### Screening of crystals of space group P31m for a given formation energy

From a set of 9 crystals of space group P31m, a crystal with a formation energy of -0.7701 eV/atom, within 0.0200 eV/atom, is to be found. For this, AM05 calculations in SIESTA 5.4.2 are carried out on one candidate after another. The mean nearest-neighbour distance of each candidate is known from earlier calculations and is listed below.

```
candidate,mean nearest-neighbour distance (Å)
ScAl2In3N6,1.9906
ZnCd5Te6,2.7574
Mg3Zn3Te5Se,2.6200
Cd3Hg3TeSe2S3,2.5700
Zn3Hg3TeSe2S3,2.4229
Zn5CdTe6,2.6716
Mg3Zn3TeSe5,2.5030
Zn6Te3Se2S,2.4638
Hg3Pb3TeSe2S3,2.6845
```

For crystals of space group P31m, the formation energy is mostly higher where the mean nearest-neighbour distance is larger, according to earlier results. This relation informs the selection.

The first calculation concerns Zn3Hg3TeSe2S3. Its formation energy comes out at -0.4663 eV/atom.

Because the result lies above the target, the choice falls on a crystal with a smaller mean nearest-neighbour distance, namely ScAl2In3N6 (1.9906 Å). The calculated value is -0.7671 eV/atom.

This satisfies the tolerance, so the crystal is the one sought. The search required two runs in total.